For Ti2SiSnO8 (Pmmm), we look for the pressure at which the effective hole mass equals 1.758 mₑ within 0.007 mₑ. Each run uses r2SCAN in VASP. Our calculations admit no settings other than 0, 4, 8 and 16 GPa.

The first run, at 0 GPa, gives 1.905 mₑ. With the first run at the outermost setting and its value too high, all remaining settings lie on a single side. The calculation therefore continues with 4 GPa, which yields 1.859 mₑ. A straight line through the last two runs reaches the target at about 12.8 GPa. The nearest available setting is 16 GPa, and it gives 1.758 mₑ. Here the result reaches the target of 1.758 mₑ within the tolerance, and the search ends.